**Finding a target mean nearest-neighbour distance among crystals that contain carbon**

Goal: a mean nearest-neighbour distance of 2.199 Å, to within 0.020 Å. The candidates are 14 crystals that contain carbon. SevenNet-0 calculations in SevenNet 0.13.0 are run for one at a time. The table lists the known mean atomic mass of each candidate:

| candidate | structure | mean atomic mass (u) |
|---|---|---|
| TaW3C2 | P6_3/mmc | 126.08 |
| SrZrC4 | C2/m | 37.81 |
| Si2GeC | P3m1 | 35.20 |
| Hf2TaC3 | I4/mmm | 95.66 |
| Zr3Al3C5 | P6_3/mmc | 37.70 |
| ZrSi7C8 | P3m1 | 23.99 |
| Zr2TiC | P6_3/mmc | 60.58 |
| Si2GeC | P6_3mc | 35.20 |
| Sn2CO6 | C222 | 38.38 |
| W5MoSi3C3 | P31m | 94.62 |
| VFeC | P3m1 | 39.60 |
| TiTaNbC3 | P-3m1 | 59.63 |
| Hf2TiSnC2O2 | Pm | 72.45 |
| Zr2HfCN2 | I4mm | 66.83 |

Earlier results for crystals that contain carbon show a trend. Those with a higher mean atomic mass mostly have a larger mean nearest-neighbour distance. This guides the choice.

The first candidate is Si2GeC (P3m1). Its mean nearest-neighbour distance comes out at 2.047 Å. That is too low. So a crystal with a higher mean atomic mass comes next: TiTaNbC3, whose mean atomic mass is 59.63 u. It gives 2.210 Å. This is within the tolerance. It is the crystal we were looking for.